Finding the right biaxial strain in the (100) plane for a target mean nearest-neighbour distance of SrCaTiSnO6 (I-4)

For SrCaTiSnO6 (I-4), which biaxial strain in the (100) plane brings the mean nearest-neighbour distance to 2.076 Å, give or take 0.001 Å? We find out by running PBE in GPAW. Only the settings -1.5, -1, -0.5 and 0 % can actually be computed here.

Starting at −1 %, we obtain 2.082 Å. So far the result is too high. We know that stretching a crystal usually moves its atoms apart. That points us to −1.5 %, and this run gives 2.076 Å. This lands close enough to 2.076 Å, and we stop.